Out of 13 crystals of space group C2/m, which one has a Young's modulus of 58 GPa (within 8 GPa)? To find out, we calculated the Young's modulus for the candidates one after the other, using PBEsol in the unnamed code. We start from the volumes per atom of the candidates, which were calculated before:

\begin{tabular}{lr}
\hline
candidate & volume per atom (Å³) \\
\hline
Sc2Sn2O7 & 14.34 \\
Na2Nb4O11 & 14.56 \\
Mg2SiGeO6 & 8.68 \\
YSc3Al2N6 & 10.91 \\
In2BiSbTe4 & 31.44 \\
SiSn3O8 & 10.97 \\
Sn5PbS6 & 23.97 \\
Rb5KF6 & 21.50 \\
Li3In2CoO6 & 9.97 \\
Zr2Cr2ReW & 16.14 \\
Sn5PbTe6 & 31.44 \\
Sr4MnCuO6 & 14.34 \\
LaGa2Ag3O6 & 13.79 \\
\hline
\end{tabular}

Among crystals of space group C2/m, earlier results show that a lower Young's modulus is mostly found where the volume per atom is larger. This guided our choice.

For Sn5PbS6, our first candidate, we get a Young's modulus of 82 GPa. Since this is too high, the next candidate should have a larger volume per atom. We chose In2BiSbTe4 (31.44 Å³) and got 63 GPa. Since this is within the tolerance of the target, we can stop here.